Searching for a wanted linear thermal expansion coefficient at 300 K across crystals of space group P4/mmm

Here we search among 10 crystals of space group P4/mmm for a linear thermal expansion coefficient at 300 K of 14.3 ×10⁻⁶/K. A result within 0.4 ×10⁻⁶/K counts as a match. We calculate the candidates one after another with PBEsol in VASP 6.6.1.

Here are the candidates together with their shear moduli, taken from earlier calculations.

```json
[
  {"candidate": "Al2Mo", "shear modulus (GPa)": 57.0},
  {"candidate": "Sr2SeS", "shear modulus (GPa)": 31.7},
  {"candidate": "Ca2SeS", "shear modulus (GPa)": 37.9},
  {"candidate": "La2SbP", "shear modulus (GPa)": 37.2},
  {"candidate": "Al2NiRh", "shear modulus (GPa)": 86.0},
  {"candidate": "Mg2SeS", "shear modulus (GPa)": 49.1},
  {"candidate": "Y2SeS", "shear modulus (GPa)": 40.2},
  {"candidate": "ScTiN2", "shear modulus (GPa)": 191.4},
  {"candidate": "Cd3SnTe4", "shear modulus (GPa)": 24.1},
  {"candidate": "La2AsP", "shear modulus (GPa)": 43.9}
]
```

Let us use what is already known about crystals of space group P4/mmm. For these crystals, earlier results show that a higher shear modulus mostly comes with a smaller linear thermal expansion coefficient at 300 K, and this helps us decide which candidate to try.

Our first choice is Al2Mo, and the calculation gives 4.2 ×10⁻⁶/K.

Too low. So the next pick has a lower shear modulus. Sr2SeS, with 31.7 GPa, gives 14.3 ×10⁻⁶/K.

This falls within the tolerance, so the search is complete after two runs, and this crystal is our answer.